At which pressure does the minimum direct gap of LiSb3O8 (P2_1/c) reach 3.09 eV, within 0.02 eV? Calculations with mBJ in VASP 6.6.1 answer this. Before the calculations, each structure was relaxed with PBEsol. Runs are possible only at 0, 3, 6 and 9 GPa.

With 6 GPa as the starting point, the value is 2.95 eV.
With the value below target and no direction yet known, a run at 3 GPa follows and yields 2.82 eV.
From the last two results, a straight line suggests roughly 9.2 GPa. The nearest choice is 9 GPa, which gives 3.08 eV.
This falls within the tolerance, so the search for 3.09 eV ends with three runs.

The table gives every run in order of execution.

```
pressure (GPa)  minimum direct gap (eV)
6                                  2.95
3                                  2.82
9                                  3.08
```